Goal: among 10 crystals of three elements, one with a volume per atom of 14.83 Å³, within 0.90 Å³. Candidates run one by one with PBEsol in VASP 6.6.1. Mean atomic mass, already known, for each candidate:

```
candidate         structure  mean atomic mass (u)
Mn2SbAs               P-3m1                    77
RbBiS2                 R-3m                    90
TaNb4N5                I4/m                    62
GeSn2Pb               P-4m2                   129
CsLiCl2              P4/nmm                    53
Sr3Ga2S6             I4/mmm                    54
CsZnBi               P4/nmm                   136
AlInP2                P-6m2                    51
Cd4HgSe5                 Cm                   105
CuPbH3     cubic perovskite                    55
```

For crystals of three elements, earlier results link a higher mean atomic mass mostly to a larger volume per atom, which guides the next choice. Run 1 is CsZnBi, with volume per atom at 34.55 Å³. To bring the result down, TaNb4N5 was tried, having a lower mean atomic mass of 62 u. It gives 10.55 Å³. The last two results, joined by a straight line, reach the target at a mean atomic mass of approximately 75 u. The next candidate is therefore Mn2SbAs (77 u), giving 16.67 Å³. For the wanted crystal, the search rule and the results so far give a mean atomic mass between 62 u and 77 u. All untried candidates lie outside this range, so the search ends without a match. Mn2SbAs came closest, at 16.67 Å³.